## Finding the biaxial strain in the (0001) plane that gives CaZnCdS3 (P3m1) its wanted volume per atom

We ask at which biaxial strain in the (0001) plane the volume per atom of CaZnCdS3 (P3m1) reaches 24.988 Å³, within 0.060 Å³, and answer this with calculations using PBE in VASP. Only the settings -2, -1, 0, +1 and +2 % enter the calculations, so the answer must come from among them.

We begin at 0 % and obtain 25.658 Å³. The search now has a value that is too high. Because stretching a crystal usually gives it more volume, it turns to −1 %, and this run produces 25.337 Å³. The two most recent runs define a straight line that meets the target at about −2.1 %. The run at −2 %, the nearest available setting, gives 25.009 Å³. With this result inside the tolerance, the search concludes.